Finding the pressure that gives HgCdTe2 (P-4m2) a chosen volume per atom

Runs with PBEsol in SIESTA are used to find the pressure that brings the volume per atom of HgCdTe2 (P-4m2) to 33.3 Å³, within 0.1 Å³. Calculations are available only at 0, 1, 2, 3 and 4 GPa.

A first run at 0 GPa yields 34.6 Å³. The value so far is too high. Since pressure lowers the volume per atom, the next setting is 1 GPa, which gives 33.9 Å³. A linear estimate from the last two runs puts the target near 1.9 GPa. The closest available setting is 2 GPa, which gives 33.3 Å³. That is close enough to 33.3 Å³. The search needed three runs in all.